Finding a crystal with a set ionisation energy among films with (001) faces

Among 8 films with (001) faces, I am looking for one with an ionisation energy of 6.234 eV, within 0.100 eV. I calculate the ionisation energy one candidate at a time with PBE+D3 in VASP. Before these calculations, the structures had been relaxed with PBEsol.

Here are the known values of the band gap for the candidates, taken from earlier calculations.

\begin{tabular}{lrrr}
\hline
candidate & crystal structure & film & band gap (eV) \\
\hline
Sr2Cd3O5(001) & – & 12 Å, Sr at the surface & 0.681 \\
SiO2(001) & P4\_12\_12 & 5.3 Å & 3.373 \\
SiGe7(001) & C2/m & 8.0 Å, H-capped & 1.118 \\
Mg2Cd3O5(001) & – & 12 Å, Mg at the surface & 0.592 \\
Ba2PbO4(001) & I4/mmm & 19.9 Å & 1.448 \\
TeO2(001) & P4\_32\_12 & 5.6 Å & 1.214 \\
SnS2(001) & Fd-3m & 5.2 Å & 1.334 \\
Al2O3(001) & C2/m & 21.9 Å & 2.850 \\
\hline
\end{tabular}

Earlier results for films with (001) faces show that those with a larger band gap mostly have a higher ionisation energy, and I used this to guide my choice.

First I calculated Ba2PbO4(001), and the ionisation energy is 4.019 eV.

The value is too low. So the next pick is SiO2(001), whose band gap is larger, at 3.373 eV. It gives 7.769 eV.

A straight line through the last two results puts the target at a band gap of about 2.585 eV. Of the remaining candidates, Al2O3(001) comes nearest (2.850 eV), and it gives 6.571 eV.

At this stage I have no further candidate to try. According to my results and the rule behind the search, the band gap of the wanted crystal should be between 1.448 eV and 2.850 eV, and none of the untried crystals lies there. The closest I reached was 6.571 eV, for Al2O3(001).